Target: an electron affinity of 4.368 eV for Sb2Te2Se (single layer), give or take 0.010 eV. The setting to find is the strain along a shortest lattice vector under uniaxial stress. Calculations are done with HSE06@PBE in GPAW. All structures were first relaxed with PBE. The calculations here then started from them. The available settings are 0, +1, +2 and +3 %. There are no runs at any other setting.

We start at 0 %. That gives 4.216 eV. We started at one end of the settings and landed too low. So the search continues on the only side left, with +2 %, giving 4.372 eV. Inside the tolerance. The search finishes after two runs.